Selecting from crystals of four elements by band gap

Using WC in GPAW, candidates from 9 crystals of four elements are calculated one after another until one has a band gap of 2.4 eV, within 0.1 eV. Structures were relaxed beforehand with r2SCAN. Each candidate's mean atomic mass is known beforehand, as listed below.

```
candidate          mean atomic mass (u)
InGe4Bi3Te10 (Pm)                 128.2
Mg4Si3GeN8 (P1)                    22.9
Zn4Si3GeN8 (P1)                    33.2
Ga2TeSeS (Cc)                      75.6
K6Au2Si5Ge3 (Pm)                   61.7
TiGe2SnO6 (Fm-3m)                  40.8
InCuSn2O6 (R3)                     51.2
KNaNb2O6 (R3)                      34.4
TiNbWC3 (P3m1)                     60.1
```

Earlier results for crystals of four elements show that those with a higher mean atomic mass mostly have a smaller band gap. This guides the choice here.

For Zn4Si3GeN8, the first candidate, the result is 3.1 eV. That is too high, so a crystal with a higher mean atomic mass is next: InCuSn2O6, at 51.2 u. It gives 0.0 eV. Joining the last two results by a straight line points to a mean atomic mass of about 37.3 u. Among the rest, KNaNb2O6, at 34.4 u, is closest. Its result is 2.4 eV. This is the crystal that was sought, and the search ends.